Which pressure gives CaFeSO (Cmc2_1) a volume per atom of 15.82 Å³, within 0.10 Å³? Runs with revTPSS in VASP 6.6.1 settle it. Calculations can be done at 0, 2, 4 and 8 GPa and at no other setting.

At 0 GPa the result is 16.91 Å³. The current value is too high. It is known that pressure lowers the volume per atom. This points to 2 GPa, and the run there gives 16.47 Å³.

A straight line through the last two runs reaches the target at about 5.0 GPa. The nearest available setting is 4 GPa, which gives 16.08 Å³. The last step went the right way but not far enough. At 8 GPa, further on, the result is 15.39 Å³. The search ends without a match. The target of 15.82 Å³ falls between the results for 4 GPa and 8 GPa, which are adjacent settings, and both miss the tolerance. 4 GPa comes closest at 16.08 Å³. Linear interpolation puts the target near 5.5 GPa.